## Setting the minimum optical phonon frequency of PdPtSi (P-62m) by adjusting the biaxial strain in the (0001) plane

At what biaxial strain in the (0001) plane does PdPtSi (P-62m) get a minimum optical phonon frequency of 55 cm⁻¹, within 1 cm⁻¹? Calculations with PBE in the unnamed plane-wave code answer that. As for the grid, it covers -1.5, -1, -0.5 and 0 % and nothing in between, since no other settings could be run.

First try: 0 %, which gives 48 cm⁻¹. With the first run at the end of the range already too low, the search could only move one way. Running -1 % gave 53 cm⁻¹. Drawing a straight line through the last two points puts the target near -1.40 %. At -1.5 %, the closest setting available, the result is 56 cm⁻¹. With that, the target is met within tolerance and no further runs are needed.